Target defect formation energy among lanthanum interstitials

Among 8 lanthanum interstitials, one with a defect formation energy of 7.255 eV ± 0.500 eV is to be found. MACE-MPA-0 calculations in MACE are made for one candidate at a time.

For reference, maximum shift of a host atom is listed below for all candidates, taken from calculations made earlier.

| candidate | crystal structure | defect | max. shift of a host atom (Å) |
|---|---|---|---|
| LaSn3 | Cu3Au type | La interstitial, cell of 33 atoms | 0.6 |
| CaLaCu4Ge4 | C2/m | La interstitial, cell of 31 atoms | 4.3 |
| LaCe2O3 | P-3m1 | La interstitial, cell of 25 atoms | 2.0 |
| CaLa2S4 | I-42d | La interstitial, cell of 29 atoms | 2.9 |
| La2O3 | C2/m | La interstitial, −2.4% biaxial strain in the (10-10) plane, cell of 31 atoms | 0.3 |
| LaB6 | Pm-3m | La interstitial, cell of 29 atoms | 0.6 |
| NaLaNi4Si2 | P-6m2 | La interstitial, cell of 33 atoms | 4.0 |
| LaYTa2O8 | P2 | La interstitial, cell of 25 atoms | 1.1 |

For lanthanum interstitials, earlier results indicate that the defect formation energy is mostly lower when the maximum shift of a host atom is larger. This trend was applied when selecting candidates. The search is started with the La interstitial in La2O3. Its defect formation energy is found to be 12.972 eV. The result is above the target. The La interstitial in LaCe2O3, whose maximum shift of a host atom is larger (2.0 Å), is calculated next, and 6.983 eV is obtained. This crystal matches the target of 7.255 eV within the tolerance and is taken as the result of the search.